Using the unnamed code with PBEsol, we determined which biaxial strain in the (001) plane brings the volume per atom of Sc2TaNbO8 (I-4) to 10.286 Å³, allowing a deviation of 0.020 Å³. Runs are available at -3, -2, -1 and 0 % and at no other settings.

We began at 0 %, which yields 10.717 Å³. Because stretching a crystal usually gives it more volume, a result that is too high points towards −1 %. The calculation at that setting gives 10.563 Å³. A linear estimate based on the last two points places the target near −2.8 %. We therefore ran at −3 %, the closest setting available, and obtained 10.274 Å³. With the target of 10.286 Å³ now matched within the tolerance, the search ends after three runs.